Ga2InP3 (P3m1): setting the density by means of the biaxial strain in the (0001) plane

To determine the biaxial strain in the (0001) plane at which Ga2InP3 (P3m1) attains a density of 4.362 g/cm³, within 0.005 g/cm³, a series of PBEsol+D3(BJ) calculations was carried out in GPAW 26.7.0. Only the settings 0, +0.5, +1 and +1.5 % can be examined, as the runs are restricted to these values.

The value obtained at 0 %, the starting point, is 4.453 g/cm³. Because stretching a crystal usually lowers its density, a result that is too high points to the side of the range where +0.5 % lies, and the run at that setting gave 4.421 g/cm³. Drawing a straight line through the last two points suggests a setting of about +1.42 %. The calculation at +1.5 %, the nearest possible value, gives 4.359 g/cm³. This lies within the tolerance, and the search ended there.